### Matching a desired minimum direct gap within crystals of four elements

From a pool of 13 crystals of four elements, one candidate at a time is calculated with PBEsol in VASP 6.6.1, with the goal of finding a minimum direct gap of 3.15 eV to within 0.10 eV.

The candidates are listed below together with their volume per atom, as obtained in earlier calculations.

| candidate | structure | volume per atom (Å³) |
|---|---|---|
| AlIn4AsP4 | R3m | 24.88 |
| KLaTi2O6 | Fm-3m | 11.74 |
| Al3In3As2P4 | Cm | 23.59 |
| Ti2ZnCdO6 | R3 | 10.98 |
| Mg3Zn2SnO6 | Cm | 12.88 |
| Y2AlIn3N6 | Amm2 | 12.65 |
| SrSc2ZrO6 | P4/mmm | 12.48 |
| Sr2ZrHfN4 | C2/m | 14.13 |
| Zn3CdSeS3 | Amm2 | 21.33 |
| Sn2Pb4Bi2O13 | Imm2 | 15.07 |
| La2MgZrO6 | P2_1/c | 13.05 |
| KYZr2O6 | P4/mmm | 13.58 |
| HfSi4GeN8 | F-43m | 9.38 |

Earlier results for crystals of four elements indicate that those with a larger volume per atom mostly have a smaller minimum direct gap, and this trend guides the choice of candidates.

For the first candidate, Al3In3As2P4, the calculated minimum direct gap is 1.34 eV. The result is below the target, so Sn2Pb4Bi2O13, with a smaller volume per atom of 15.07 Å³, is calculated next and gives 1.37 eV. As this falls short of the target, a crystal with a smaller volume per atom is chosen next: HfSi4GeN8, with 9.38 Å³, which gives 3.19 eV. This crystal therefore meets the criterion of 3.15 eV, and the search concludes after three runs.